Using PET-OMat-S in UPET, I looked for the strain along [0001] under uniaxial stress at which the volume per atom of AlCu (R-3m) equals 13.487 Å³ to within 0.020 Å³. I could only run the calculations at -1.2, 0, +1.2 and +2.4 %, so the answer has to come from those settings.

My first run, at +2.4 %, gives 13.860 Å³. So far the value was too high. It is well established that stretching a crystal usually gives it more volume, so the next setting to try was +1.2 %, and it gave 13.748 Å³.

A straight line through the last two runs reaches the target at about -1.6 %. The nearest setting available is -1.2 %, and it gives 13.486 Å³. Since this is within the tolerance, there was no need for another run.